Finding the biaxial strain in the (111) plane that gives Li2S (antifluorite) a chosen minimum direct gap

Our question concerns Li2S (antifluorite): which biaxial strain in the (111) plane yields a minimum direct gap of 5.256 eV within 0.020 eV? We proceed by running HSE06@PBE calculations in GPAW 26.7.0. The geometries used here come from an earlier relaxation with PBEsol. Since calculations could be done at -2.4, -1.2, 0, +1.2 and +2.4 % only, the question must be answered among these values.

At 0 %, the starting point, the result is 5.405 eV. We are above the target, but one result is not enough to fix the direction. A run at −1.2 % gives 5.478 eV. A linear estimate based on the last two results gives about +2.4 %. The closest setting available is +2.4 %, and there the result is 5.095 eV. Fitting a straight line to the last two runs puts the target at about +0.9 %. We take +1.2 %, as close as we can get, and find 5.252 eV. We have thus reached 5.256 eV within the tolerance, and the search finishes here.